For 11 crystals of space group I4_1/a, the band gap is calculated successively with PBEsol in GPAW until one is found with a value of 1.50 eV, within 0.09 eV. The table below lists the mean nearest-neighbour distance of every candidate, taken from earlier calculations.

| candidate | mean nearest-neighbour distance (Å) |
|---|---|
| KBrO4 | 1.850 |
| BaAu2O4 | 2.128 |
| SrAu2O4 | 2.106 |
| BaMoS4 | 2.353 |
| NaAlH4 | 1.760 |
| ZrSnO4 | 2.009 |
| VInO4 | 1.814 |
| In4Au | 2.847 |
| CaAu2O4 | 2.085 |
| HfTiO4 | 1.896 |
| ZnAu2O4 | 2.034 |

In crystals of space group I4_1/a, a larger mean nearest-neighbour distance has usually been associated with a smaller band gap. This observation, limited to crystals of space group I4_1/a, guides the order in which candidates are examined.

1. The initial candidate, CaAu2O4, gives a value of 1.60 eV.
2. The value lies above the target. The next candidate is therefore SrAu2O4, with a larger mean nearest-neighbour distance of 2.106 Å, and its calculation yields 1.52 eV.

The value lies within the tolerance of the target, and the crystal sought has been identified after two runs.